I looked among 15 crystals that contain aluminium for an elastic constant C12 of 45.85 GPa, within 6.00 GPa. The elastic constant C12 was calculated for one candidate after another, with SevenNet-0+D3(BJ) in SevenNet. Earlier calculations give the formation energy of all candidates, as listed below.

| candidate | structure | formation energy (eV/atom) |
|---|---|---|
| YAl2GaN4 | P-42m | -1.136 |
| AlIn6Sb7 | R3 | -0.043 |
| YAlO3 | P3m1 | -3.100 |
| AlGa4P5 | R3m | -0.441 |
| AlGaIn2O6 | R-3 | -2.020 |
| CdAl2O4 | spinel | -2.528 |
| LaYAl2O6 | P-3m1 | -3.254 |
| Al3SbAs2 | P3m1 | -0.295 |
| Al3Ga5Se6S2 | P3m1 | -0.652 |
| AlGa4As5 | R3m | -0.337 |
| GaAlN2 | P3m1 | -1.083 |
| Al2GaInO6 | P-6m2 | -2.114 |
| AlGa3In2P6 | P3m1 | -0.328 |
| Al4TeSeS2 | P3m1 | -0.636 |
| YScAl2O6 | P-3m1 | -3.347 |

For crystals that contain aluminium, earlier results indicate that a higher formation energy mostly goes with a smaller value of elastic constant C12, and I chose the candidates with this in mind. I started with YAlO3, which gives 151.66 GPa. That is too high, so I turned next to a crystal with a higher formation energy: YAl2GaN4, whose formation energy is -1.136 eV/atom. It gives 138.98 GPa. Since the result is too high, the next candidate has a higher formation energy. I chose AlIn6Sb7 (-0.043 eV/atom), which gives 35.85 GPa. A straight line through the last two results puts the target at a formation energy of about -0.149 eV/atom. Of the remaining candidates, Al3SbAs2 comes nearest, at -0.295 eV/atom. It gives 47.74 GPa. So this is the crystal that the search was meant to find, reached after four runs.